Locating a target band gap among crystals that contain zinc

To find a crystal among 10 crystals that contain zinc whose band gap is 1.28 eV, within 0.10 eV, we run r2SCAN calculations in VASP 6.6.1 for one candidate at a time.

For each candidate the formation energy is already known from earlier calculations. These values are collected below.

| candidate | formation energy (eV/atom) |
|---|---|
| ZnHg3Se4 (Cm) | -0.37 |
| MgZnS2 (R3m) | -1.30 |
| Zn5HgTe6 (Cm) | -0.50 |
| K6ZnSe4 (P6_3mc) | -1.28 |
| KZnF3 (cubic perovskite) | -2.85 |
| Zn3Sn2O5 (Imm2) | -1.50 |
| CaZn6CdS8 (P-42m) | -1.06 |
| MgZnS2 (R-3m) | -1.03 |
| Zn2AuGe (F-43m) | 0.22 |
| Mg2ZnCdHg2Te6 (Pmm2) | -0.59 |

For crystals that contain zinc, a higher formation energy mostly goes with a smaller band gap, as earlier results show. We use this to choose among the candidates.

1. For Zn2AuGe, the first candidate, the result is 0.00 eV.
2. This is too low, so we turn to a crystal with a lower formation energy: Zn5HgTe6, with -0.50 eV/atom. It gives 1.30 eV.

It matches the target of 1.28 eV, and the search stops with this crystal.